The question here is which pressure brings the minimum direct gap of InAlN2 (P-4m2) to 1.233 eV, within 0.007 eV. We answer it with PBEsol calculations in Quantum ESPRESSO. The possible settings are 0, 1.5, 3 and 6 GPa. Runs at other values are not an option.

The first run, at 0 GPa, gives 1.091 eV. The opening run sat at one end of the range of settings, and its value was too low. With only one direction left to explore, we move to 3 GPa, which produces 1.162 eV. The last two runs, joined by a straight line, reach the target at roughly 6.0 GPa. So the next run is at 6 GPa, the nearest setting available, giving 1.229 eV. That is within the tolerance, so the search ends here after three runs.